## Search among crystals that contain magnesium for a given effective hole mass

Which of 12 crystals that contain magnesium has an effective hole mass of 0.722 mₑ, within 0.060 mₑ? We calculate the effective hole mass for one candidate at a time with r2SCAN in VASP. Structure relaxation was done with PBEsol prior to the calculations listed here.

Earlier calculations provide the band gap for all candidates, as listed here.

\begin{tabular}{lrr}
\hline
candidate & structure & band gap (eV) \\
\hline
MgCdGeSnO6 & R3 & 2.208 \\
Mg5ZnO6 & Cmmm & 3.548 \\
MgAl4CdO8 & F-43m & 4.283 \\
Mg2GeO4 & spinel & 4.046 \\
MgCdF4 & P4/mmm & 4.652 \\
MgHg2S3 & I-4m2 & 0.900 \\
MgZn2Se2S & Cmc2\_1 & 2.696 \\
Mg2ZnCdS4 & Pm & 2.951 \\
MgCd3Se2S2 & Amm2 & 1.688 \\
MgZn4O5 & R3m & 1.440 \\
Mg3ZnSe4 & R-3m & 1.425 \\
MgCd4O5 & I-4m2 & 0.471 \\
\hline
\end{tabular}

Earlier results for crystals that contain magnesium show that those with a larger band gap mostly have a larger effective hole mass. This guides the choice.

The search begins with Mg5ZnO6, which gives 0.842 mₑ. The result is above the target. Next is Mg2ZnCdS4, whose band gap is smaller, at 2.951 eV. It gives 0.743 mₑ. This crystal meets the target of 0.722 mₑ. The search ends here.